Which of 13 sheets that contain chlorine has an electron affinity of 4.2 eV, within 0.1 eV? We calculate the electron affinity one candidate at a time with r2SCAN+rVV10 in VASP 6.6.1. All structures were relaxed with PBE+D3(BJ) before these calculations. From earlier calculations we already know the band gap of every candidate. The table collects these values.

```
candidate	form	band gap (eV)
VCl3	single layer	0.6
ZnCl2	single layer	5.3
MgCdCl4	single layer	4.9
MgCl2	2 layers	6.8
ZrHfN2Cl2	2 layers	2.3
VClO	single layer	0.2
TiCl3	2 layers	0.3
LiGaCl4	2 layers	3.7
ScCl3	4 layers	4.2
CuCl	4 layers	2.5
HfNCl	single layer	2.6
InClO	single layer	3.2
LiBiCl4	2 layers	3.3
```

Earlier results on sheets that contain chlorine guide the search. In that group, crystals whose band gap is larger mostly have a smaller electron affinity.

The first candidate is LiGaCl4, and its electron affinity comes out as 4.4 eV. The result exceeds the target. Next comes ScCl3, whose band gap is larger at 4.2 eV, and it yields 4.2 eV. The result satisfies the target 4.2 eV, so the search ends here. It takes two runs.